The task is to find which of 11 crystals of the Cu3Au type that contain palladium has a Young's modulus of 244 GPa, to within 5 GPa. The Young's modulus is calculated for one candidate at a time with PBE in VASP. Previous calculations provide the formation energy for each candidate, as follows.

```
candidate  formation energy (eV/atom)
Ni3Pd                            0.03
VPd3                            −0.23
MgPd3                           −0.47
LiPd3                           −0.27
AuPd3                           −0.05
LaPd3                           −0.80
PdPt3                           −0.02
CoPd3                            0.05
Co3Pd                            0.07
PdIr3                            0.18
CuPd3                           −0.07
```

Among crystals of the Cu3Au type that contain palladium, a higher formation energy has generally gone with a higher Young's modulus in earlier results, and the search is steered accordingly. The first candidate is PdIr3, with a Young's modulus of 364 GPa. The value exceeds the target. We therefore moved to LiPd3, whose formation energy is lower at −0.27 eV/atom, and obtained 111 GPa. The straight line through the two latest results meets the target at a formation energy of about −0.03 eV/atom. Among the remaining crystals PdPt3, with −0.02 eV/atom, is closest, and its result is 163 GPa. Next comes CoPd3, chosen for its higher formation energy of 0.05 eV/atom because the last result was too low, and it yields 174 GPa. The value falls short of the target. We therefore moved to Co3Pd, whose formation energy is higher at 0.07 eV/atom, and obtained 244 GPa. This crystal fits the target, and the search stops here.